Goal: find the thickness of a film with (11-20) faces at which Zn2SeS (P3m1) has an ionisation energy of 6.544 eV (±0.008 eV). All runs used HSE06+D3(BJ)-ATM in the unnamed plane-wave code. The structures were relaxed with PBE beforehand. Runs are only available at 4, 5.9, 7.9 and 9.9 Å.

At 5.9 Å the result is 6.638 eV. Too high, but one run can't show which way to move. A second run at 7.9 Å: 6.637 eV. That moved the right way but too little. At 9.9 Å I get 6.545 eV. That meets the target of 6.544 eV within the tolerance, so no further runs are needed.